A change in volume per atom of 0.39 %, to within 0.07 %, is sought among 13 titanium-doped crystals that contain nitrogen. Each candidate in turn is calculated with PBEsol in the unnamed plane-wave code. For each candidate, the distance to the site's neighbours is already known from previous calculations and is tabulated below.

```
candidate     crystal structure                      defect  mean distance to neighbours (Å)
Ta2Mo2CN                  I-4m2  Ti-doped, cell of 30 atoms                            2.113
ZnGaNO                   Pca2_1  Ti-doped, cell of 32 atoms                            1.906
Y3Al2GaIn2N8                 Cm  Ti-doped, cell of 32 atoms                            2.167
HfMoCN                     P3m1  Ti-doped, cell of 36 atoms                            2.265
TaW7N8                       Pm  Ti-doped, cell of 32 atoms                            2.166
Al5In3N8                     Pm  Ti-doped, cell of 32 atoms                            1.962
ZrTaNb2N4                  P3m1  Ti-doped, cell of 32 atoms                            2.181
VWN2                       Pmm2  Ti-doped, cell of 32 atoms                            2.122
Hf5VC2N4                     Cm  Ti-doped, cell of 36 atoms                            2.203
WN                      WC type  Ti-doped, cell of 36 atoms                            2.159
TaNb4N5                   P-6m2  Ti-doped, cell of 40 atoms                            2.201
Sc5GaN6                   P-3m1  Ti-doped, cell of 48 atoms                            2.149
ZrN                   rock salt  Ti-doped, cell of 32 atoms                            2.222
```

Among titanium-doped crystals that contain nitrogen, a larger distance to the site's neighbours has mostly gone with a smaller change in volume per atom in earlier results, and the choice of candidates is guided by this.

The first candidate is Ti-doped WN, with a change in volume per atom of -0.49 %. Since the result falls short of the target, Ti-doped Ta2Mo2CN is chosen next for its smaller distance to the site's neighbours of 2.113 Å. Its value is 0.34 %. The crystal sought has therefore been found, after two runs.